There are 12 crystals of space group I4_1/amd to choose from. The target is a density of 10.41 g/cm³, with a tolerance of 0.50 g/cm³. The candidates are calculated one after another with PBE in the unnamed plane-wave code. For all candidates, the mean atomic mass is already available. The following table lists it.

| candidate | mean atomic mass (u) |
|---|---|
| TiB2 | 23.2 |
| Ge2Sb | 89.0 |
| W | 183.8 |
| CaC4O4 | 16.9 |
| Ta | 180.9 |
| Zn | 65.4 |
| Hf | 178.5 |
| Al | 27.0 |
| Zr | 91.2 |
| Ta2Br | 147.3 |
| Mo2Te | 106.5 |
| Na2Ga | 38.6 |

Earlier results for crystals of space group I4_1/amd show a trend. Those with a higher mean atomic mass mostly have a higher density. We use this to guide the choice.

The first candidate is Hf. Its density comes out as 12.71 g/cm³.

The value lies above the target. A crystal with a lower mean atomic mass is therefore next. This is Ta2Br, at 147.3 u. The result is 11.61 g/cm³.

Following a linear estimate, the target should lie at a mean atomic mass of about 113.3 u. No remaining crystal is closer to this than Mo2Te, at 106.5 u. Its result is 8.89 g/cm³.

After three runs, no matching crystal was found. The search rule and the earlier results set the expected mean atomic mass between 106.5 u and 147.3 u. However, no untried candidate has a mean atomic mass in this interval. The nearest result belongs to Ta2Br, with a value of 11.61 g/cm³.